A computational search of crystals of space group Immm for a specified volume per atom

Using PBE in Quantum ESPRESSO, we calculate the volume per atom of 9 crystals of space group Immm in sequence until one reaches 12.61 Å³ within 0.20 Å³.

For all candidates, the mean atomic mass is available beforehand:

```
candidate	mean atomic mass (u)
Ta2SiGe	116
Hf2TiO6	56
Zr3C2N	52
YGa4N5	44
YIn4N5	62
LaY2S3	69
Y3In2N5	57
HfNb3O8	49
YAl4N5	27
```

Guided by earlier results for crystals of space group Immm, in which the volume per atom is mostly larger where the mean atomic mass is higher, the search proceeds accordingly.

The first candidate is HfNb3O8, with a volume per atom of 12.19 Å³. Too low: the next candidate needs a higher mean atomic mass. Zr3C2N, at 52 u, yields 12.74 Å³. After two runs, this crystal is identified as the one sought.